Locating a target lattice parameter a for GaB3N4 (Imm2) by scanning the pressure

The target is a lattice parameter a of 2.6335 Å (within 0.0010 Å) for GaB3N4 (Imm2). Calculations with r2SCAN+D4 in VASP locate the required pressure. Runs are available at 0, 2, 4, 6 and 8 GPa and at no intermediate values.

At 0 GPa, the initial calculation yields 2.6454 Å. At this stage the result is too high. It is known that pressure usually shortens the lattice parameters. The search therefore moves to 4 GPa, which yields 2.6330 Å. Agreement with the target of 2.6335 Å is within the tolerance, which concludes the search after two runs.